This memo sets out a search for the pressure giving Ba2TiPbO6 (P4/mmm) a band gap of 0.26 eV within 0.04 eV, using revPBE calculations in VASP. All structures were first relaxed at the PBE level. For this study, calculations are possible at 0, 5, 10 and 15 GPa and at no other setting.

A first calculation at 0 GPa yields 0.00 eV. The first result, taken at the end of the range, falls short of the target. That leaves settings on one side only, and 5 GPa is tried next, giving 0.25 eV. This meets the target of 0.26 eV within tolerance. The search is complete after two runs.